Sought: a crystal, out of 11 films that contain silicon, whose ionisation energy is within 0.100 eV of 3.934 eV. Method: PBEsol. Program: ABINIT 10.8.3. One candidate per run.

The band gap of each candidate, known from earlier calculations, is listed below.

| candidate | crystal structure | film | band gap (eV) |
|---|---|---|---|
| TiSiC2(10-10) | P6_3mc | 8.4 Å | 0.6 |
| Si3N4(0001) | P6_3/m | 7.3 Å | 1.9 |
| SiGeO4(001) | P2_1 | 7.0 Å | 3.0 |
| Ge2SiN4(010) | P2_1/m | 7.6 Å | 1.0 |
| Si5C(100) | Imm2 | 3.5 Å | 0.8 |
| Si2SO3(0001) | – | 7 Å, S at the surface | 2.8 |
| SiO2(0001) | P3_221 | 12.7 Å | 3.8 |
| Y2Si2O7(010) | P2_1/c | 10.8 Å | 4.2 |
| ZrSiC2(11-20) | P3m1 | 6.6 Å | 0.2 |
| LiSi2N3(110) | Cmc2_1 | 9.2 Å | 3.7 |
| TiSiN2O(010) | Cc | 8.7 Å | 1.8 |

Among films that contain silicon, a larger band gap mostly goes with a higher ionisation energy, according to earlier results. The choice of the next candidate follows this trend.

TiSiC2(10-10) is taken first. Result: 5.018 eV. Too high. Moving to a smaller band gap, ZrSiC2(11-20) (0.2 eV) is calculated next and gives 3.939 eV. With a deviation from 3.934 eV inside the tolerance, this crystal is the one sought.